**Setting the effective hole mass of NbBiO4 (Pnna) through the shear strain between [100] and [010]**

The aim is to find the shear strain between [100] and [010] at which NbBiO4 (Pnna) has an effective hole mass of 2.279 mₑ, to within 0.020 mₑ. Calculations use WC in SIESTA 5.4.2. Structures were taken from an earlier relaxation with PBEsol. Calculations can be done at 0, +1.5, +3 and +4.5 % only.

We start at +1.5 %. The result is 2.196 mₑ. The value is below the target. To find the direction, we run at 0 % and get 2.169 mₑ. The direction was wrong. At +3 %, on the other side, the result is 2.241 mₑ. From a straight line through the last two points, the target lies at about +4.6 %. The run at +4.5 % gives 2.323 mₑ. Between +3 % and +4.5 % there is no further setting to try. Their results enclose 2.279 mₑ, yet neither is within the tolerance. The closer one is +3 %, at 2.241 mₑ. A linear estimate places the target near +3.7 %.